The task is to determine the share of Ga replaced by Al that brings the lattice parameter a of ZrGa3 (I4/mmm) to 3.909 Å ± 0.001 Å, by calculations with PET-MAD-S 1.6 in UPET. The accessible settings are limited to 0, 3.7, 6.67 and 16.67 %.

A first calculation at 0 % yields 3.890 Å.
A value too low at the extreme setting leaves settings on one side only. Of these, 3.7 % comes next. Its result is 3.894 Å.
By a linear estimate from the two most recent runs, the target lies at about 17.6 %. At 16.67 %, the nearest available setting, the result is 3.909 Å.
With the target at 3.909 Å, the result falls within the tolerance. The search therefore stops.